## Search over biaxial strain in the (001) plane for a specified mean nearest-neighbour distance of MgCoO2 (Pmc2_1)

The aim is to find the biaxial strain in the (001) plane that brings the mean nearest-neighbour distance of MgCoO2 (Pmc2_1) to 1.9352 Å, within a tolerance of 0.0007 Å. The calculations are carried out with PBEsol in VASP. No settings other than -2.25, -1.5, -0.75 and 0 % could be computed in this series.

The series began at 0 %, with a result of 1.9492 Å. The present result is too high, and because stretching a crystal usually moves its atoms apart, the appropriate side of the range is clear. The next run, at -0.75 %, returned 1.9445 Å. The last two results, joined by a straight line, indicate roughly -2.23 %. At -2.25 %, the closest setting, the result was 1.9347 Å. The target is thus met within the tolerance, and the search concludes.